Target: a band gap of 2.872 eV (tolerance 0.008 eV) for GeI3 (R-3), to be reached by adjusting the biaxial strain in the (10-10) plane. Method HSE06+D3, code VASP. Calculations are limited to -3, -1.5, 0, +1.5 and +3 %.

At +1.5 %, the result is 2.918 eV. Since one run cannot show the direction, and the value is above the target, the next run is at 0 %. It yields 2.890 eV.

A linear estimate from the last two runs puts the target near -1.0 %. The next run is at -1.5 %, the closest setting available, and gives 2.852 eV. The search ends without a match. Interpolating linearly between -1.5 % and 0 % puts 2.872 eV near -0.7 %, but no available setting lies there. 0 % comes closest, at 2.890 eV.